**Adjusting the biaxial strain in the (001) plane to reach a target minimum direct gap in Ag2PbO2 (C2/c)**

The question was at which biaxial strain in the (001) plane the minimum direct gap of Ag2PbO2 (C2/c) comes to 1.609 eV, within 0.007 eV. I answered it by calculations with PBE in VASP. Only the settings -4.5, -3, -1.5 and 0 % can be run, and no values in between.

The calculation at 0 %, the first of the series, gave 1.664 eV. With the extreme setting of the first run giving too high a result, every remaining candidate lay on a single side of it. Of these, −3 % was tried next, and the calculation returned 1.564 eV. A linear estimate based on the last two runs gives about −1.7 %, so I took the nearest available setting, −1.5 %. It gave 1.613 eV. With this result the target is met within the tolerance, after three runs.

The following table summarises each run in turn, from first to last.

```
strain (%)  minimum direct gap (eV)
0                             1.664
−3                            1.564
−1.5                          1.613
```